## Choosing the share of Te replaced by S at which GeSnTeSe (Amm2) attains a required density

This section looks for the share of Te replaced by S at which the density of GeSnTeSe (Amm2) comes to 6.2 g/cm³ (to within 0.1 g/cm³). The calculations use PET-OMAD-S in UPET. Runs are possible at 0, 33.3, 66.7 and 100 % and at no other settings.

Starting at 100 %, we obtain 5.5 g/cm³. With the first run already at an end of the range and its value too low, there was just one direction left to go. Moving that way to 66.7 % gave 5.8 g/cm³. From the last two runs, a linear estimate places the target near 22 %. The run at 33.3 %, the nearest available, yields 6.0 g/cm³. The direction was right, but the step fell short, so we continue to 0 %. The result is 6.3 g/cm³. The value lies inside the tolerance, so the search finishes with four runs.